Which of 14 films with (11-20) faces has a density of states near the Fermi level of 0.897 states/eV per atom, within 0.030 states/eV per atom? The density of states near the Fermi level is calculated for one candidate at a time with r2SCAN+rVV10 in the unnamed plane-wave code.

Below is the mean nearest-neighbour distance for every candidate. These values were calculated earlier.

```
candidate           crystal structure    film  mean nearest-neighbour distance (Å)
Ta2BP(11-20)                     R-3m  10.0 Å                                2.284
Ti2CoNi2Si4(11-20)               P3m1   5.8 Å                                2.288
WMoN2(11-20)                     P3m1   7.3 Å                                1.981
NbN(11-20)                    WC type  11.7 Å                                2.170
MoGeO2(11-20)                    R-3m   5.6 Å                                2.023
ThAl2(11-20)                   P6/mmm   6.6 Å                                2.796
Al3Ni2(11-20)                   P-3m1   4.0 Å                                2.399
InCu2Sb(11-20)                  P-6m2  10.5 Å                                2.566
LaI(11-20)                  NiAs type   4.0 Å                                3.345
TaWC(11-20)                      P3m1   6.1 Å                                2.088
Ti3Al2Mo(11-20)                 P-3m1   8.9 Å                                2.671
LiOsO3(11-20)                    R-3c   7.6 Å                                1.854
Zr2TaSiC4(11-20)                 P3m1   8.5 Å                                2.004
WSiC2(11-20)                     P3m1   6.2 Å                                1.876
```

Earlier data on films with (11-20) faces link the mean nearest-neighbour distance to the density of states near the Fermi level. A larger mean nearest-neighbour distance there mostly means a higher density of states near the Fermi level. This directs the search.

Ti2CoNi2Si4(11-20) is calculated first. It gives 0.547 states/eV per atom. The result is below the target. The next candidate should have a larger mean nearest-neighbour distance. Ti3Al2Mo(11-20), at 2.671 Å, gives 0.901 states/eV per atom. That is close enough to 0.897 states/eV per atom. This crystal is the one looked for.